The question is which of 10 sheets that contain tellurium has an electron affinity of 4.3 eV, within 0.1 eV. I calculate the electron affinity for one candidate at a time with r2SCAN+D3(BJ)-ATM in the unnamed code. Earlier calculations give the following mean nearest-neighbour distance for the candidates.

```
candidate                    form  mean nearest-neighbour distance (Å)
GeBiTe3                  4 layers                                 2.67
GeSbTe3                  2 layers                                 2.65
GaTeCl               single layer                                 2.33
MoTeSe                   3 layers                                 2.59
HfTeSe               single layer                                 2.74
Y2Te2Se    turned 180°, Te over Y                                 2.97
CdMoTeO6                 2 layers                                 1.86
ScSbTe3                  3 layers                                 2.92
ZrTeSe               single layer                                 2.76
HfTeS                single layer                                 2.66
```

I guide the choice by a trend seen in earlier results for sheets that contain tellurium: those with a larger mean nearest-neighbour distance mostly have a larger electron affinity.

My first calculation is for ZrTeSe. It gives 4.9 eV.

Since the result exceeds the target, I choose GaTeCl, with a smaller mean nearest-neighbour distance of 2.33 Å. It yields 4.1 eV.

With the result below the target, I go to a larger mean nearest-neighbour distance and calculate MoTeSe (2.59 Å). It gives 3.9 eV.

The result for MoTeSe moved away from the target, against the rule of thumb. The mean nearest-neighbour distance is clearly not all that counts. I continue the search. Since the result falls short of the target, I choose HfTeSe, with a larger mean nearest-neighbour distance of 2.74 Å. It yields 4.7 eV.

I estimate with a straight line through the last two results that the target lies at a mean nearest-neighbour distance of about 2.67 Å. The nearest remaining candidate, GeBiTe3 (2.67 Å), gives 4.3 eV.

This is the crystal sought. The search is complete.